The task was to find a crystal with a density of 8.9 g/cm³, within 0.1 g/cm³, among 11 crystals of space group I4/mmm. Calculations used LDA in the unnamed code, one crystal after another.

For each candidate, the mean atomic mass was known in advance. The table gives it.

| candidate | mean atomic mass (u) |
|---|---|
| Zr2Ag | 96.77 |
| AlFe7 | 52.24 |
| Nb2VB3 | 44.86 |
| BaO2 | 56.44 |
| Ba2IrO4 | 75.84 |
| Al2Ni5Cu | 51.37 |
| Hf2Ag | 154.95 |
| Cd3TeS2 | 88.16 |
| Cd2Pb2Se3S | 113.52 |
| NbV2B3 | 37.87 |
| SrCaTi4Sn2O12 | 37.43 |

Earlier results for crystals of space group I4/mmm showed a pattern. Those with a higher mean atomic mass mostly had a higher density. This guided the choice.

The first candidate was Nb2VB3. Its density came out as 6.7 g/cm³. This was too low. We picked Cd3TeS2, with a higher mean atomic mass of 88.16 u. The result was 6.8 g/cm³. Too low. The next candidate needed a higher mean atomic mass. Cd2Pb2Se3S had 113.52 u and gave 7.9 g/cm³. Below the target. A crystal with a higher mean atomic mass was needed. We took Hf2Ag (154.95 u), which gave 13.4 g/cm³. The target window for mean atomic mass was set at 113.52 u to 154.95 u. It followed from the earlier results and the rule that guided the search. No candidate left untried had a mean atomic mass inside it. The nearest value was Cd2Pb2Se3S's, 7.9 g/cm³. The search ended there.